Finding the pressure that gives ZnCd3S4 (P-43m) the wanted lattice parameter a

The question here is at which pressure the lattice parameter a of ZnCd3S4 (P-43m) reaches 5.52 Å, within 0.01 Å. I answer it with calculations using LDA in VASP 6.6.1. The calculations can be set up at 0, 1.5, 3, 4.5 and 6 GPa, and at no other settings.

The run at 0 GPa comes out at 5.65 Å. So far the result is too high. It is known that pressure usually shortens the lattice parameters. That points to 1.5 GPa as the next setting, and it gives 5.62 Å. A linear estimate from the last two points puts the target near 6.5 GPa. I run at 6 GPa, the closest setting, and get 5.52 Å. The run at 6 GPa, with 5.52 Å, meets the target. Three runs were needed.